Finding a crystal with a chosen density among crystals that contain cobalt

Which of 14 crystals that contain cobalt had a density of 6.682 g/cm³, within 0.200 g/cm³? To find out, we calculated the density of one candidate at a time, using PBE in Quantum ESPRESSO. To guide the search, we used the mean atomic mass, which was already known for all candidates. The table below gives it.

| candidate | structure | mean atomic mass (u) |
|---|---|---|
| Fe2Co3Pd3 | P-4m2 | 76.0 |
| Co6Pd | C2/m | 65.7 |
| CoNiGe2 | Pmn2_1 | 65.7 |
| Al3Co2Rh | P-3m1 | 50.3 |
| Cr2FeCoMo2B4 | P2/m | 45.4 |
| TaNbGaCo3 | P-6m2 | 86.7 |
| Co2NiRuSi8 | P4/mmm | 41.9 |
| ZrCoSb | half-Heusler | 90.6 |
| CoNiRuSi6 | P3m1 | 43.0 |
| AlCo3C | Pm-3m | 43.2 |
| Li4VMnCo2P4 | I-42m | 31.3 |
| CoNiSiGe | P2_1 | 54.6 |
| VCo2Si | Heusler | 49.2 |
| Zr2Co2BiSb | R3m | 105.2 |

Among crystals that contain cobalt, a higher mean atomic mass had mostly gone together with a higher density in earlier results. This pattern helped us decide which candidate to try.

We started with Zr2Co2BiSb. Its density was 8.984 g/cm³.

Since the value was too high, the next candidate needed a lower mean atomic mass. We took Fe2Co3Pd3 (76.0 u), which gave 9.718 g/cm³.

The result for Fe2Co3Pd3 moved away from the target, against the rule of thumb. So the mean atomic mass was not all that mattered. We continued the search. We were above the target. Following the rule of thumb, we tried Co2NiRuSi8, whose mean atomic mass of 41.9 u is lower. The result was 5.162 g/cm³.

The last two results defined a straight line, which met the target at a mean atomic mass of about 53.3 u. We chose CoNiSiGe (54.6 u) as the closest match and obtained 7.584 g/cm³.

A straight line through the last two results put the target at a mean atomic mass of about 49.9 u. Of the candidates left, Al3Co2Rh came nearest (50.3 u), and it gave 6.791 g/cm³.

Its result fell within the tolerance of the target, and we ended the search after five runs.